## Adjusting the biaxial strain in the (0001) plane to reach a target minimum direct gap in Hf2CN4 (P-3m1)

For Hf2CN4 (P-3m1), a minimum direct gap of 2.97 eV is wanted, with a tolerance of 0.01 eV. The biaxial strain in the (0001) plane is changed from run to run, and the minimum direct gap is calculated each time with r2SCAN in the unnamed plane-wave code. The choice of settings is limited, since a run can be set up only at 0, +1, +2 and +3 %.

The first run is made at +3 %, and a value of 2.79 eV is obtained. The first run was made at an end of the range, and the value obtained was too low. Only the settings on one side therefore remain, so +2 % is tried next. It gives 2.88 eV. A linear estimate from the last two runs puts the target at about +1.0 %. Since the nearest setting that can be used is +1 %, the next run is made there. It gives 2.97 eV. This is within the tolerance, so the search is complete.